### Finding the biaxial strain in the (0001) plane that gives NaInO2 (R-3m) a chosen Poisson's ratio

For NaInO2 (R-3m), the Poisson's ratio depends on the biaxial strain in the (0001) plane. We look for the setting that gives 0.247, within 0.001, using PBEsol in Quantum ESPRESSO. Not every setting can be computed. The runs are limited to 0, +1.2, +2.4 and +3.6 %.

At 0 %, the starting point, the value comes out as 0.254.

The first setting tried was the outermost one available. The value it produced was too high. Only one direction is left open. The next run uses +2.4 % and returns 0.240.

Drawing a straight line through the last two results, we expect the target near +1.2 %. We run at +1.2 %, the closest setting available, and obtain 0.247.

This meets the target of 0.247 within the tolerance. The search took three runs.

The following table sums up the runs. They are listed in the same order as they were performed.

```
strain (%)  Poisson's ratio
0                     0.254
2.4                   0.240
1.2                   0.247
```